### Setting biaxial strain in the (0001) plane to reach a chosen band gap in Li2ZrTeO6 (R3)

The band gap of Li2ZrTeO6 (R3) is to be brought to 2.881 eV, within 0.010 eV, by adjusting the biaxial strain in the (0001) plane. All runs use PBE in VASP. Results can be obtained at -1.6, -0.8, 0, +0.8 and +1.6 %. Intermediate or additional settings are not available.

The run at +0.8 % returns 2.778 eV.

This is too low. As a single run does not show which direction to take, a second run is made at 0 %. It gives 2.820 eV.

A linear estimate from the last two results places the target near -1.16 %. At -0.8 %, the closest setting available, the value is 2.855 eV.

A straight line through the last two runs reaches the target at about -1.39 %. The nearest available setting, -1.6 %, gives 2.905 eV.

Although the target of 2.881 eV lies between the results for the neighbouring settings -1.6 % and -0.8 %, neither is within the tolerance. The closest result belongs to -1.6 %, namely 2.905 eV. By linear interpolation, the target would be reached at approximately -1.22 %.